This section determines the pressure for which TiAl2CoNi2 (Amm2) attains a lattice parameter c of 8.713 Å, to within 0.010 Å, using PET-OMat-S calculations in UPET 0.3.1. Runs can be carried out only at 0, 4, 8 and 12 GPa, so the answer has to be found among these settings.

As a starting point, a run at 0 GPa yields 8.990 Å. So far the value is too high. Since pressure usually shortens the lattice parameters, the next setting should lie on the side that corrects this, and 8 GPa was chosen. It gave 8.797 Å.

By a linear estimate from the two most recent runs, the target lies at about 11.5 GPa. The calculation at the nearest available setting, 12 GPa, gives 8.718 Å. With this result the target of 8.713 Å is met within the tolerance, and the search ends.